Choosing among crystals that contain cobalt by formation energy

This example searches among 11 crystals that contain cobalt. The goal is a formation energy of −0.0990 eV/atom, within 0.0200 eV/atom. Each run calculates one candidate with LDA in the unnamed code.

We start from the mean atomic mass, which is known for all candidates:

| candidate | mean atomic mass (u) |
|---|---|
| CoNi2RuSi8 (P2/m) | 41.84 |
| CoIr3C (P4/mmm) | 129.52 |
| FeCoNiPt (Pmmm) | 92.14 |
| MnFe5Co4 (P4/mmm) | 56.99 |
| FeCo2Ni (P4/mmm) | 58.10 |
| Mn2FeCoB4 (Pm) | 33.49 |
| CoGe (P2_13) | 65.78 |
| CoNi3Si8 (I4/mmm) | 38.31 |
| CoPt2RuSi8 (P2/m) | 64.57 |
| CaMgCo4O8 (Amm2) | 30.58 |
| Al6CoCuMo (I4mm) | 42.26 |

To choose, we look at earlier results for crystals that contain cobalt. There, a higher formation energy mostly goes with a higher mean atomic mass.

1. For CoPt2RuSi8, the first candidate, we get −0.5193 eV/atom.
2. This is too low. So we pick a crystal with a higher mean atomic mass: FeCoNiPt, with 92.14 u. It gives −0.1028 eV/atom.

This crystal is the one we were looking for.